# Net spin moment per atom of CrW3Mo2N6 (C2/m) as a function of biaxial strain in the (001) plane

At what biaxial strain in the (001) plane does the net spin moment per atom of CrW3Mo2N6 (C2/m) reach 0.108 μB, within 0.030 μB? Calculations with r2SCAN+rVV10 in VASP are used to answer this. Before these calculations, all structures had been relaxed with PBE. Calculations are available only at -1.2, 0, +1.2 and +2.4 %.

The first run, at 0 %, gives 0.199 μB.

The value is above the target. Since a single run gives no direction, a second run follows at +2.4 %, with 0.212 μB.

The wrong direction was taken. At −1.2 %, on the other side, the value is 0.032 μB.

Between the adjacent settings −1.2 % and 0 % the result crosses 0.108 μB, but neither run is within the tolerance. Of the two, −1.2 % comes closest with 0.032 μB. Interpolating linearly, the target would be reached near −0.7 %.